The aim was to find, among 9 crystals that contain sulfur, one whose maximum zone-centre phonon frequency without LO shift is 636.0 cm⁻¹ to within 10.0 cm⁻¹, calculating candidates one after another with r2SCAN in the unnamed plane-wave code.

Earlier calculations give the mean nearest-neighbour distance of each candidate, listed below.

```json
[
  {"candidate": "ZnAu2SiSe2S2 (C2)", "mean nearest-neighbour distance (Å)": 2.2889},
  {"candidate": "CuInS2 (P3m1)", "mean nearest-neighbour distance (Å)": 2.3466},
  {"candidate": "LiInS2 (Pna2_1)", "mean nearest-neighbour distance (Å)": 2.4489},
  {"candidate": "Ga2S3 (Cc)", "mean nearest-neighbour distance (Å)": 2.2471},
  {"candidate": "LiYS2 (I-42d)", "mean nearest-neighbour distance (Å)": 2.5282},
  {"candidate": "AuBS2 (I-42d)", "mean nearest-neighbour distance (Å)": 2.0918},
  {"candidate": "GaCu2BS4 (I-42m)", "mean nearest-neighbour distance (Å)": 2.0791},
  {"candidate": "Cd2HgSe2S (I-4m2)", "mean nearest-neighbour distance (Å)": 2.6093},
  {"candidate": "SnS2 (Pbcn)", "mean nearest-neighbour distance (Å)": 2.5274}
]
```

Among crystals that contain sulfur, a larger mean nearest-neighbour distance has mostly gone with a lower maximum zone-centre phonon frequency without LO shift in earlier results, and this guides which candidate to try.

A first calculation for SnS2 yields a maximum zone-centre phonon frequency without LO shift of 348.4 cm⁻¹.

As this falls short of the target, we moved to AuBS2, a crystal with a smaller mean nearest-neighbour distance (2.0918 Å), which gives 619.6 cm⁻¹.

Since the result is too low, we chose GaCu2BS4, whose mean nearest-neighbour distance is smaller at 2.0791 Å, and obtained 635.6 cm⁻¹.

This is within the tolerance, so the crystal sought has been found after three runs.